### Worked problem: a target density among crystals that contain magnesium

Using r2SCAN in VASP 6.6.1, candidates among 12 crystals that contain magnesium are calculated one by one until one has a density within 0.20 g/cm³ of 6.50 g/cm³.

The mean atomic mass of each candidate is already known:

```
candidate,mean atomic mass (u)
Mg8SiGe3 (Pm-3m),36.70
Lu2MgAl (Heusler),100.31
MgMn6Ge6 (P6/mmm),60.75
Mg3ZnTe4 (P-43m),81.09
MgGeSb2 (R-3m),85.11
MgCd2Se2S (P2_1),73.19
MgZn3CdO5 (R3m),41.28
Mg2Zn5CdO8 (Cm),38.49
MgCdSe2 (R-3m),73.66
Mg2TaSb3O12 (Cmm2),43.71
MgZn6CdO8 (Pm),41.06
LiMgN (half-Heusler),15.08
```

Among crystals that contain magnesium, a higher mean atomic mass has mostly gone with a higher density in earlier results, so the search uses this as a guide.

Candidate one, MgZn3CdO5, has a density of 5.42 g/cm³.

The result lies below the target, so MgMn6Ge6, whose mean atomic mass is higher at 60.75 u, is tried. It gives 7.05 g/cm³.

Too high. Next is Mg2TaSb3O12, chosen for its lower mean atomic mass of 43.71 u, and it gives 6.44 g/cm³.

This is the crystal that was looked for, so the search ends here.